Locating a chosen defect formation energy among oxygen vacancies

This section searches 11 oxygen vacancies for a crystal with a defect formation energy of 1.47 eV, to within 0.20 eV. Each candidate in turn is calculated in GPAW 26.7.0 with PBEsol.

The table that follows lists the outward shift of the neighbours of each candidate, taken from earlier calculations.

```
candidate  crystal structure                                               defect  mean outward shift of neighbours (Å)
BiAsO4                P2_1/c            O vacancy (site 3 of 4), cell of 23 atoms                                  -0.2
SiO2                      P1            O vacancy (site 1 of 8), cell of 23 atoms                                  -0.2
NaCuO                 I4/mmm                          O vacancy, cell of 35 atoms                                  -0.1
YScTa2O8                  P2   O vacancy (next to 2 Ta and 1 Y), cell of 23 atoms                                   0.0
Al2O3                    R3m            O vacancy (site 3 of 3), cell of 34 atoms                                  -0.1
GeSnO4                  Cmmm  O vacancy (next to 2 Ge and 1 Sn), cell of 23 atoms                                  -0.2
TaNbO5                  Immm           O vacancy (next to 2 Nb), cell of 27 atoms                                   0.3
NaScO2                  R-3m                          O vacancy, cell of 27 atoms                                   0.1
Ti3GeO8                   Cm            O vacancy (site 4 of 8), cell of 35 atoms                                   0.1
ZrHf2TiO8              P-42m            O vacancy (3-fold site), cell of 23 atoms                                   0.0
SiGeSnO6                  P1            O vacancy (site 1 of 6), cell of 26 atoms                                  -0.2
```

In the search that follows, one guide is the trend seen earlier for oxygen vacancies: where the outward shift of the neighbours is larger, the defect formation energy is mostly higher as well.

A first calculation, for the O vacancy in ZrHf2TiO8, yields a defect formation energy of 5.93 eV.

Being too high, the value points to a smaller outward shift of the neighbours. Accordingly, the O vacancy in BiAsO4 (-0.2 Å) is calculated next, giving 1.58 eV.

This crystal is the one sought, and the search ends after two runs.